### Density of WMoTe3Se (P3m1) as a function of biaxial strain in the (0001) plane

Calculations with rev-vdW-DF2 in VASP are used to find the biaxial strain in the (0001) plane at which WMoTe3Se (P3m1) attains a density of 8.81 g/cm³, to within 0.01 g/cm³. Runs can be carried out at -2.25, -1.5, -0.75 and 0 %, and at no other setting.

The search begins at 0 %, where the result is 8.52 g/cm³. Physical reasoning fixes the next step. The present value is too low, and stretching a crystal usually lowers its density, so the search continues with −0.75 %, giving 8.61 g/cm³.

A linear estimate from the last two results places the target near −2.42 %. The closest setting available, −2.25 %, yields 8.81 g/cm³. This value lies within the tolerance of the target, so the search stops here.